Our question: at what pressure does the lattice parameter a of SiC (P6_3mc) reach 3.0580 Å, within 0.0020 Å? We answer it with PET-MAD-S 1.6 calculations in UPET 0.3.1. Runs are possible at 0, 2.5, 5, 7.5 and 10 GPa, and at no other setting.

We start at 0 GPa. The result is 3.0809 Å.

So far the value is too high. Since pressure usually shortens the lattice parameters, the search moves to 2.5 GPa. That run gives 3.0688 Å.

Draw a straight line through the last two runs. It reaches the target at about 4.7 GPa. The nearest available setting is 5 GPa. It gives 3.0572 Å.

That is within the tolerance, so the search ends.